Here the goal is a transverse speed of sound of 2.666 km/s, to within 0.090 km/s, among 9 crystals of space group P3m1. I did the calculations one by one with PET-MAD-S 1.6 in UPET. The table below gives the known mean atomic mass of each candidate.

| candidate | mean atomic mass (u) |
|---|---|
| Hf2WCN2 | 96.81 |
| Hg6Se5S | 135.87 |
| MgHgTeSe | 107.87 |
| Al3CuPt | 67.91 |
| Hg4Se3S | 133.92 |
| SiGe4Sn | 72.89 |
| Cd3HgTe2SeS | 113.01 |
| InBP2 | 46.89 |
| MoSi3C4 | 28.53 |

Among crystals of space group P3m1, a higher mean atomic mass has mostly gone with a lower transverse speed of sound in earlier results. I relied on that when picking candidates.

First I calculated MgHgTeSe and got 1.431 km/s. That is too low. The next candidate has a lower mean atomic mass. It is SiGe4Sn, at 72.89 u, and it gives 2.610 km/s. This is the one, and the search ends here.